# Finding a target bulk modulus among crystals that contain indium

We are looking among 13 crystals that contain indium for one with a bulk modulus of 83.6 GPa, give or take 7.0 GPa. Candidates are calculated one by one with PBEsol in VASP.

For each candidate, the mean nearest-neighbour distance from earlier calculations is listed below.

```
candidate              mean nearest-neighbour distance (Å)
InAgHg2Te4 (I-42m)                                   2.772
GaIn4As5 (R3m)                                       2.579
Mn3InC (Pm-3m)                                       2.090
Al3In2As4P (Imm2)                                    2.476
Li2InCd (F-43m)                                      2.884
InMo3 (Fm-3m)                                        2.771
LiInGe (half-Heusler)                                2.723
MnInBr3 (R3m)                                        2.710
LuIn2Ge (P4/mmm)                                     3.008
AlIn2As2N (Imm2)                                     2.323
InBPN (P3m1)                                         1.815
Al3GaIn2N6 (P3m1)                                    1.936
Sc3InN4 (Cmmm)                                       2.233
```

Earlier work on crystals that contain indium gives a useful rule of thumb: larger mean nearest-neighbour distance, mostly lower bulk modulus. That is what steers the next pick.

We start with Li2InCd. Its bulk modulus is 41.8 GPa. Since the value is too low, we try MnInBr3, which has a smaller mean nearest-neighbour distance of 2.710 Å. Result: 27.9 GPa. The result for MnInBr3 goes the opposite way from what the rule of thumb suggests. Clearly more than mean nearest-neighbour distance is at play here. We keep going. We fell short, so the next pick has a smaller mean nearest-neighbour distance. That is AlIn2As2N, with 2.323 Å, giving 80.3 GPa. This is the crystal we were looking for, so the search stops after three runs.